**Which of the crystals of space group C2/m has the wanted minimum direct gap?**

Out of 11 crystals of space group C2/m, which one has a minimum direct gap of 0.778 eV (within 0.100 eV)? To find out, we calculated the minimum direct gap for the candidates one after the other, using r2SCAN in VASP 6.6.1.

Here are the mean nearest-neighbour distances of all the candidates, as found in earlier calculations.

```
candidate   mean nearest-neighbour distance (Å)
Ti3SnO8                                  1.9646
Sc2AlGa2N5                               2.0665
TiO2                                     1.8563
ZrPtSn2Se8                               2.6021
MgZn2SnO4                                2.1182
ZrHfSn2S8                                2.5518
NaLaScNbO6                               2.0884
Ca3V2O8                                  1.8449
La4SiO8                                  2.1274
Zr3Si2O10                                1.8178
HfSi3O8                                  1.8047
```

To pick candidates, we used a trend from earlier results for crystals of space group C2/m. There, a larger mean nearest-neighbour distance mostly comes with a smaller minimum direct gap.

We started with TiO2, which gives 3.389 eV. Since this is too high, the next candidate should have a larger mean nearest-neighbour distance. We chose ZrHfSn2S8 (2.5518 Å) and got 0.748 eV. So this is the crystal we were looking for.